Among 13 crystals that contain lanthanum, I searched for one with a formation energy within 0.10 eV/atom of -1.81 eV/atom, calculating the candidates one at a time with MACE-MPA-0 in MACE 0.3.16.

I start from the volumes per atom obtained in earlier calculations, which the table below gives for each candidate.

| candidate | volume per atom (Å³) |
|---|---|
| LaBiO3 (P-3m1) | 16.15 |
| LaNi2Si2 (I4/mmm) | 16.51 |
| NaLaHf2Se6 (Amm2) | 28.26 |
| La2ScInO6 (P2_1/c) | 13.96 |
| La2HfSe2N2 (P-6m2) | 21.30 |
| LaSm (R-3m) | 35.45 |
| LaC2 (I4/mmm) | 17.16 |
| La2ScAlO6 (P-6m2) | 14.54 |
| LaYAl2O6 (P-3m1) | 12.87 |
| LaSi6 (P4/nbm) | 18.21 |
| LaScTe (P4/nmm) | 27.76 |
| NaLaZr2O6 (I-42m) | 13.95 |
| La2TaN3O (Immm) | 14.95 |

For crystals that contain lanthanum, earlier results indicate that a larger volume per atom mostly goes with a higher formation energy, and I chose the candidates with this in mind.

1. For the first candidate, LaC2, the formation energy is -0.26 eV/atom.
2. Since the result is too high, the next candidate has a smaller volume per atom. I chose LaYAl2O6 (12.87 Å³), which gives -3.29 eV/atom.
3. A straight line through the last two results puts the target at a volume per atom of about 14.97 Å³. Of the remaining candidates, La2TaN3O comes nearest, at 14.95 Å³. It gives -1.87 eV/atom.

This crystal meets the target of -1.81 eV/atom, and I ended the search here.